Which of 12 crystals of three elements has a Young's modulus of 105.4 GPa, within 10.0 GPa? The Young's modulus is calculated with PET-OMat-S in UPET, one candidate at a time. From earlier calculations, the mean nearest-neighbour distance is known for each candidate. The values are:

```
candidate  structure  mean nearest-neighbour distance (Å)
NiCu3Ag2        C2/m                                 2.61
ScGa3C3     P6_3/mmc                                 2.10
ZnFeSn8         C222                                 2.71
CoNi3H4        Pm-3m                                 1.86
TaV7N8          Fmm2                                 2.06
Y3Sc4N7           Cm                                 2.28
Hg5Te4Se        Imm2                                 2.81
VGaC2         P6_3mc                                 1.93
ZrTiCu        P4/nmm                                 2.73
CsFeTe2         C2/c                                 2.88
In2CoCu      Heusler                                 2.75
GaAlP2         P-4m2                                 2.38
```

The search is guided by earlier results for crystals of three elements, in which a larger mean nearest-neighbour distance mostly came with a lower Young's modulus.

First, ScGa3C3 is calculated. Result: 265.4 GPa.

This is too high, so the next candidate has a larger mean nearest-neighbour distance: GaAlP2, with 2.38 Å. It gives 120.4 GPa.

Since the value is above the target, the search moves to a larger mean nearest-neighbour distance. NiCu3Ag2, at 2.61 Å, yields 105.8 GPa.

The crystal meets the criterion, so no further candidate is needed. Total: three runs.